Reaching a target volume per atom in Ta2NbN3 (R32) by adjusting the biaxial strain in the (0001) plane

The target is a volume per atom of 11.259 Å³ for Ta2NbN3 (R32), with a tolerance of 0.030 Å³. Runs with r2SCAN in VASP are made at different values of the biaxial strain in the (0001) plane until it is met. The accessible settings are limited to 0, +1.2, +2.4 and +3.6 %.

At 0 %, the first calculation gives 10.831 Å³.

The value so far is too low. It is known that stretching a crystal usually gives it more volume. The next run therefore uses +2.4 %, which gives 11.269 Å³.

This lies within the tolerance of the target, and the search ends.